Which biaxial strain in the (001) plane brings the strain normal to the plane of ZnAg2GeS4 (I-4) to −2.308 %, within 0.200 %? LDA calculations in GPAW are made at several settings to find out. The available settings are limited to -1.5, -0.75, +0.75 and +1.5 %.

The first run, at −1.5 %, gives 2.226 %. So far the value was too high. The next setting, −0.75 %, lies on the side indicated by the fact that a crystal that is stretched in a plane usually gets thinner across it. Its result was 1.116 %. A linear estimate from the last two results puts the target near +1.56 %. The closest setting is +1.5 %, which gives −2.265 %. The value is close enough to the target, so no further run is needed. The search took three runs.

The following table gives every run described above, in order of execution.

| strain (%) | normal strain (%) |
|---|---|
| −1.5 | 2.226 |
| −0.75 | 1.116 |
| 1.5 | −2.265 |